The question for WMo (Amm2) is which strain along [010] under uniaxial stress puts its mean nearest-neighbour distance at 2.738 Å, allowing 0.001 Å either way. We find out with EAM calculations in LAMMPS 22 Jul 2025. The settings available for the runs were -1.5, -0.75, 0, +0.75 and +1.5 %, and no others.

The search begins at −0.75 %, with a result of 2.732 Å. The value so far is too low. Since stretching a crystal usually moves its atoms apart, the next setting should lie on the side that corrects this, so we try +0.75 %, which gives 2.739 Å. With this result inside the tolerance, we can stop the search. To hit 2.738 Å exactly, interpolation between the runs suggests about +0.536 %.